## Pressure and the minimum direct gap of Cs2Pb2I3Br3 (Pmmm)

At which pressure does Cs2Pb2I3Br3 (Pmmm) reach a minimum direct gap of 1.286 eV, to within 0.020 eV? This is settled by r2SCAN calculations run in the unnamed plane-wave code. Only 0, 0.5, 1 and 2 GPa are available as settings for the runs.

At 1 GPa, the first calculation returns 1.460 eV. Above target so far. To find out which way to go, the next run is at 0.5 GPa and gives 1.549 eV. Drawing a straight line through the two latest results puts the target at about 1.98 GPa, so 2 GPa is used as the nearest available setting. Result: 1.292 eV. That is within tolerance, so the search stops here.